### Determination of the biaxial strain in the (0001) plane at which Li2NbBiO6 (R-3) attains a specified minimum direct gap

This entry determines, by calculations with PBE in Quantum ESPRESSO, the biaxial strain in the (0001) plane that brings the minimum direct gap of Li2NbBiO6 (R-3) to 1.386 eV within 0.006 eV. Results can be obtained at 0, +0.75, +1.5 and +2.25 % and at no other setting.

Starting at 0 %, one obtains 1.465 eV. At the extreme setting used first, the value was too high. This leaves only the settings on one side to be tried. The run at +1.5 % gives 1.384 eV. This falls within the tolerance of the target, so the search ends.